This search looks for the strain along [0001] under uniaxial stress at which the mean nearest-neighbour distance of Ta2GaC (P6_3/mmc) hits 2.3368 Å to within 0.0005 Å, using PET-MAD-S 1.6 as implemented in UPET 0.3.1. Only -1, -0.5, 0, +0.5 and +1 % are available as settings for a run.

The first run, at -0.5 %, gives 2.3316 Å. Our last value was too low, and since stretching a crystal usually moves its atoms apart, we know where to look next. The run at 0 % gives 2.3341 Å. The linear estimate from the two latest results is about +0.54 %. At +0.5 %, the nearest available setting, the result is 2.3367 Å. This is close enough to the target of 2.3368 Å, and the search stops after three runs.

To keep the record complete, every run described above appears in the table below, earliest first.

| strain (%) | mean nearest-neighbour distance (Å) |
|---|---|
| -0.5 | 2.3316 |
| 0 | 2.3341 |
| 0.5 | 2.3367 |